Which share of Lu replaced by Hf gives LuB2 (P6/mmm) a density of states near the Fermi level of 0.17 states/eV per atom, within 0.01 states/eV per atom? Calculations with PBEsol in VASP 6.6.1 settle this. We can run the calculations only at 0, 33.3, 66.7 and 100 %.

We begin with 33.3 %, which gives 0.23 states/eV per atom. Since the value is too high and one point gives no direction, we add a run at 66.7 %, which yields 0.16 states/eV per atom.

This meets the target of 0.17 states/eV per atom within the tolerance, which ends the search after two runs. Interpolating between the runs, exactly 0.17 states/eV per atom lies at about 61.9 %.